## Selecting one of the films that contain zirconium by its surface energy

Among 9 films that contain zirconium, we look for one with a surface energy of 1.2 J/m² ± 0.1 J/m². Candidates are calculated one by one with PET-OMat-S+D3(BJ) in UPET.

The table lists the mean nearest-neighbour distance of each candidate, taken from earlier calculations.

\begin{tabular}{lrrr}
\hline
candidate & crystal structure & film & mean nearest-neighbour distance (Å) \\
\hline
ZrTiO4(001) & P2/c & 5.2 Å & 1.908 \\
ZrGeO4(001) & I4\_1/a & 13.2 Å & 1.845 \\
ZrHfNi2Sn2(11-20) & R3m & 8.7 Å & 2.548 \\
ZrPtSi(110) & half-Heusler & 8.6 Å & 2.541 \\
ZrHfO4(001) & P2/c & 7.9 Å & 2.062 \\
ZrRuN2(11-20) & R-3m & 8.3 Å & 2.139 \\
Zr2Pt2SiGe(11-20) & R3m & 4.4 Å & 2.508 \\
CaZrS3(010) & Pnma & 3.7 Å & 2.458 \\
ZrO2(110) & I4\_1/amd & 7.1 Å & 2.005 \\
\hline
\end{tabular}

In earlier results on films that contain zirconium, the surface energy was mostly higher for those with a larger mean nearest-neighbour distance. This trend guides the choice.

For ZrO2(110), the first candidate, the calculated surface energy is 1.8 J/m².

The last result is above the target, so ZrGeO4(001) follows, whose mean nearest-neighbour distance of 1.845 Å is smaller. It yields 1.2 J/m².

This crystal is the match, and the search concludes.